**Search among crystals that contain oxygen for a crystal with a given density**

Aim: a crystal among 13 crystals that contain oxygen with a density of 5.063 g/cm³, within 0.200 g/cm³. Method: LAK in VASP, one candidate at a time.

Known beforehand is the mean atomic mass of each candidate, as listed here:

```
candidate                 mean atomic mass (u)
SiGeO4 (I-4)                              27.5
Nb2O5 (C2/c)                              38.0
KScZr2O6 (Amm2)                           36.2
ReWO6 (P4/mmm)                            58.3
Cu2O (Pn-3m)                              47.7
NaSiNO (R3m)                              20.3
HfTiO4 (Pmmm)                             48.4
LuScO3 (P3m1)                             53.6
Ag3AsO4 (P-43n)                           57.8
KBiO3 (cubic perovskite)                  59.2
LiNiO2 (P4/mmm)                           24.4
TaIrO4 (P2_1/c)                           72.9
Ga2CO (P3m1)                              41.9
```

Earlier results for crystals that contain oxygen show that those with a higher mean atomic mass mostly have a higher density. I use this to guide the choice of the next candidate.

I begin with SiGeO4 and obtain a density of 2.958 g/cm³. Too low. The next candidate has a higher mean atomic mass: Ga2CO (41.9 u). The result is 5.428 g/cm³. I estimate with a straight line through the last two results that the target lies at a mean atomic mass of about 39.8 u. The nearest remaining candidate, Nb2O5 (38.0 u), gives 5.001 g/cm³. This crystal is the one I was looking for, so the search ends here.